This study seeks the strain along [100] under uniaxial stress that brings the mean nearest-neighbour distance of MgZnO2 (C2/m) to 2.0806 Å, within 0.0005 Å, by means of rigid-ion Morse calculations with LAMMPS. Runs could be performed exclusively at -3.6, -2.4, -1.2 and 0 %, and no intermediate settings were considered.

A first calculation is made at -1.2 %, giving 2.0889 Å. The value obtained so far is too high. Since stretching a crystal usually moves its atoms apart, the next run used -3.6 %, which gave 2.0808 Å. With this result inside the tolerance, the search is complete after two runs in total.